**Adjustment of pressure to reach a prescribed lattice parameter c for CdPbSe2 (P4mm)**

The pressure at which the lattice parameter c of CdPbSe2 (P4mm) reaches 3.731 Å within 0.010 Å is sought. It is determined by r2SCAN+rVV10 calculations with the unnamed code. The settings available for runs are limited to 0, 1, 2 and 4 GPa.

At 0 GPa, a value of 3.985 Å is obtained.

It is known that pressure usually shortens the lattice parameters. With the current value too high, 2 GPa was therefore chosen next, and 3.831 Å was obtained.

A straight line through the last two runs reaches the target at about 3.3 GPa. The nearest available setting is 4 GPa, which gives 3.730 Å.

This result lies within the tolerance of the target value, so no further runs were made.